This search looks for the biaxial strain in the (001) plane that gives ZrPt3Si3Ge (Pm) a mean nearest-neighbour distance of 2.492 Å, with a tolerance of 0.002 Å. All runs use PBEsol in VASP. Runs are available only at -2, -1, 0, +1 and +2 %.

A first calculation at 0 % yields 2.481 Å.

It is known that stretching a crystal usually moves its atoms apart. The value so far being too low, +1 % was chosen next and gave 2.491 Å. This meets the target of 2.492 Å within the tolerance, and the search stops after two runs.